Matching a desired electron affinity within a set of films that contain barium

We wish to identify which of 10 films that contain barium comes within 0.08 eV of an electron affinity of 1.20 eV. Each candidate is calculated separately in GPAW with PBE0@PBE. The crystal structures used here had previously been relaxed with PBE.

We start from earlier calculations, which provide the band gap of each candidate. The following table summarizes them.

```
candidate         crystal structure                     film  band gap (eV)
BaSeS(010)                       Cc                    7.4 Å            2.7
BaLaGaO4(100)                  I4mm                    4.0 Å            4.7
BaSrS2(001)                       –  12 Å, Ba at the surface            3.9
BaCl2(111)                 fluorite                   12.8 Å            7.3
BaBrCl(100)                  P4/nmm                   12.3 Å            6.7
BaMg2P2(11-20)                P-3m1                   11.0 Å            2.6
BaSb2O6(11-20)                P-31m                   10.8 Å            4.6
Ba4In2Te2S5(100)             P4/mbm                    8.5 Å            3.7
BaGa2As2(010)                P2_1/c                   20.2 Å            1.8
BaHgO2(11-20)                  R-3m                    4.2 Å            4.9
```

Within films that contain barium, earlier results show that the electron affinity is mostly smaller when the band gap is larger. This observation guides the choice that follows. A first calculation is made for BaHgO2(11-20). The result is 1.45 eV. The result exceeds the target. Following the rule of thumb, we move to a larger band gap and calculate BaBrCl(100), whose band gap is 6.7 eV. The result is 1.84 eV. The result for BaBrCl(100) has moved away from the target, contrary to the rule of thumb. This shows that the band gap is not the only factor that matters. We are above the target, so we look for a larger band gap. The choice falls on BaCl2(111), with 7.3 eV, which gives 1.17 eV. With this result we have found the crystal we were looking for, and no further candidates need to be examined.